The aim is to identify, among 16 crystals that contain iron, a crystal whose formation energy is -3.10 eV/atom within 0.10 eV/atom. Candidates are calculated sequentially with r2SCAN, using VASP. The table below gives the known mean atomic mass of every candidate.

| candidate | mean atomic mass (u) |
|---|---|
| FeNi6Sn (P4/mmm) | 65.84 |
| FeRuBi2O6 (C2/m) | 67.09 |
| LaAl2FeO6 (P4/mmm) | 34.47 |
| FeW3 (Fm-3m) | 151.84 |
| AlInFe4B4 (Cmmm) | 40.84 |
| Fe2Co2Pt (R3m) | 84.93 |
| Fe3Ge (P6_3/mmc) | 60.04 |
| TaFePb2O6 (Pmm2) | 74.72 |
| TaFeSb (half-Heusler) | 119.52 |
| CaFeClO2 (C2/m) | 32.67 |
| FeTeSe (Pmn2_1) | 87.47 |
| FeSi (P2_13) | 41.97 |
| Sc2TiFeO6 (Amm2) | 28.96 |
| ZrNbFe2 (Amm2) | 73.95 |
| KFeBr4 (P4/mmm) | 69.09 |
| Sr2FePbO6 (I4/m) | 53.43 |

Earlier results for crystals that contain iron show that those with a higher mean atomic mass mostly have a higher formation energy. This guides the choice of candidates.

The first candidate is FeRuBi2O6, with a calculated formation energy of -1.14 eV/atom.

With the value too high, the next choice is Sc2TiFeO6, whose mean atomic mass of 28.96 u is lower. The calculation gives -3.07 eV/atom.

The result agrees with the target of -3.10 eV/atom within the tolerance, and this crystal is therefore the one that was sought.